The lattice parameter a of Si3N4 (P6_3/m) is to be brought to 8.6703 Å, within 0.0900 Å, by adjusting the share of Si replaced by Sn. Each setting is calculated with PBEsol+D3(BJ) using SIESTA. Calculations are available only at the following settings: 0, 16.7, 83.3 and 100 %.

Starting at 100 %, the result is 8.8276 Å.

The first run was made at a setting at one end of the range, and its value was too high, so only settings on one side remain. The next run therefore uses 16.7 %, which gives 7.7133 Å.

A straight line through the last two runs reaches the target at about 88 %. The nearest available setting is 83.3 %, which gives 8.3877 Å.

No setting meets the tolerance. The neighbouring settings 83.3 % and 100 % give results on either side of the target of 8.6703 Å, but neither is close enough. The nearer is 100 %, at 8.8276 Å, and linear interpolation between the two places the target at about 94 %.